Searching over the biaxial strain in the (100) plane for a target mean nearest-neighbour distance in Zn3Se2S (Cmc2_1)

In this example we ask at which biaxial strain in the (100) plane the mean nearest-neighbour distance of Zn3Se2S (Cmc2_1) reaches 2.3808 Å, within 0.0020 Å. We answer the question with calculations using MACE-MPA-0 in MACE. In the present case, a calculation can be run at -4.5, -3, -1.5 and 0 % only.

At 0 %, the calculated value is 2.4087 Å. Our result is too high, and we use what is known to decide the next step. As stretching a crystal usually moves its atoms apart, the appropriate setting is -3 %. With it we obtain 2.3814 Å. With this result the target is met within the tolerance. In total the search required two runs.